Adjusting pressure to reach a target mean nearest-neighbour distance in SiSbAsO7 (P6_3)

This search looks for the pressure that brings the mean nearest-neighbour distance of SiSbAsO7 (P6_3) to 1.7236 Å within 0.0020 Å. All runs use SevenNet-l3i5 in SevenNet. Runs are possible only at the following settings: 0, 5, 10 and 20 GPa.

The first run, at 0 GPa, gives 1.7614 Å. The value so far is too high. Because pressure usually brings the atoms closer together, the next run uses 10 GPa, which gives 1.7416 Å.

From the last two runs, a straight line puts the target at about 19.1 GPa. Closest to that is 20 GPa, with a result of 1.7224 Å. This lies within the tolerance, so the search ends here.